Screening of crystals of three elements with respect to net spin moment per atom

A crystal with a net spin moment per atom of 0.464 μB, within 0.020 μB, was searched for among 9 crystals of three elements. To this end, the net spin moment per atom was computed with FLEUR, using LDA, for one candidate at a time. The crystal structures had been relaxed beforehand with rVV10.

The following table lists the candidates together with their density of states near the Fermi level, taken from earlier calculations.

| candidate | structure | DOS within 0.2 eV of the Fermi level (states/eV per atom) |
|---|---|---|
| MnGa2S4 | P-3m1 | 0.280 |
| Ga2CoS4 | P-3m1 | 0.258 |
| In3Co2Au3 | P3m1 | 0.673 |
| TiTeS | P-6m2 | 0.825 |
| ReSbBr | P-6m2 | 1.097 |
| Re2TeS3 | P3m1 | 0.855 |
| VSnS4 | P-3m1 | 0.398 |
| HfVS4 | P-3m1 | 0.339 |
| ReTeSe | P-3m1 | 1.127 |

For crystals of three elements, earlier results indicate that the net spin moment per atom is mostly smaller when the density of states near the Fermi level is higher. This relation was applied in selecting the candidates.

For ReTeSe, the first candidate, the net spin moment per atom was calculated as 0.000 μB. A crystal with a lower density of states near the Fermi level was required, since the result was too low. For VSnS4, with 0.398 states/eV per atom, the calculation yielded 0.167 μB. As the value was too low, MnGa2S4 was taken next because of its lower density of states near the Fermi level of 0.280 states/eV per atom. A value of 0.682 μB was obtained. According to a linear estimate, the target corresponded to a density of states near the Fermi level of about 0.330 states/eV per atom. The next candidate was HfVS4 (0.339 states/eV per atom), which gave 0.167 μB. The search did not yield the wanted crystal. According to the rule followed and the results collected, its density of states near the Fermi level should lie between 0.280 states/eV per atom and 0.339 states/eV per atom. No candidate that remains untried has a density of states near the Fermi level in this interval. The closest result was obtained for MnGa2S4, for which 0.682 μB was computed.